Target: a minimum direct gap of 1.488 eV, within 0.100 eV, among 13 crystals of space group R3m. Candidates are computed one by one using HSE06 in VASP. Structures were relaxed beforehand with r2SCAN.

Known values of the mean atomic mass for the candidates:

| candidate | mean atomic mass (u) |
|---|---|
| GaHgSbTe | 130 |
| Al3In2P5 | 47 |
| GaInSe2 | 86 |
| Ba2AuN | 121 |
| CsIO3 | 62 |
| Be4CdSe2S3 | 40 |
| Al2GaIn2N5 | 42 |
| Ga7Sb2P5 | 63 |
| B5As4P | 38 |
| Zn2HgS3 | 71 |
| Hg4PbTe4Se | 160 |
| Al4InP4N | 36 |
| ZnCd4Te5 | 115 |

For crystals of space group R3m, earlier results mostly pair a higher mean atomic mass with a smaller minimum direct gap, and this guides the search. Starting with Hg4PbTe4Se, the minimum direct gap comes out as 0.173 eV. Below the target, hence Ba2AuN next, whose mean atomic mass of 121 u is lower. Result: 1.421 eV. At 1.421 eV, Ba2AuN satisfies the target of 1.488 eV after two runs.